Which of 10 crystals that contain aluminium has a Young's modulus of 274.5 GPa, within 8.0 GPa? We calculate the Young's modulus for one candidate at a time, with PET-OMAD-S in UPET. We start from the formation energy values of the candidates, which come from earlier calculations:

| candidate | formation energy (eV/atom) |
|---|---|
| Al2In4SbP5 (Pm) | -0.26 |
| Al2GaN3 (P3m1) | -1.18 |
| Al3GaSb2As2 (R3m) | -0.22 |
| Al5B2Sb2As5 (R3m) | -0.16 |
| YSc3Al3In2N9 (P31m) | -1.23 |
| AlGaCu2Se4 (I-4) | -0.52 |
| AlIn4P5 (I-4) | -0.27 |
| Al3Ga3Sb2As4 (P3m1) | -0.26 |
| Al8Bi2Sb3As3 (Fmm2) | -0.15 |
| AlIn2Sb2N (I-4m2) | 0.14 |

In earlier results for crystals that contain aluminium, the Young's modulus mostly falls as the formation energy rises, so a higher formation energy points to a lower Young's modulus. This guides our choice.

First comes Al2In4SbP5: 76.9 GPa.

The result is below the target, so we move to a lower formation energy. The crystal YSc3Al3In2N9, at -1.23 eV/atom, gives 310.4 GPa.

Fitting a straight line to the last two points suggests a formation energy of about -1.08 eV/atom. The candidate closest to that is Al2GaN3 (-1.18 eV/atom): 275.2 GPa.

That matches 274.5 GPa closely enough, and we have found our crystal.